At what share of I replaced by Br does the density of BiSeI (Pnma) reach 6.367 g/cm³, to within 0.009 g/cm³? This is answered with a series of r2SCAN calculations in VASP. Calculations can be carried out only at 0, 25, 50, 75 and 100 %, so any answer is restricted to these settings.

We start at 0 %, which gives 6.547 g/cm³. The first run used a setting at the end of the available range, and its result was too high. Only settings on one side therefore remain, and the next to try is 50 %, which gives 6.492 g/cm³. The step was not large enough. Going on to 75 % gives 6.420 g/cm³. A straight line through the last two runs reaches the target at about 93 %. The nearest available setting is 100 %, which gives 6.366 g/cm³. This lies within the tolerance, so the search ends.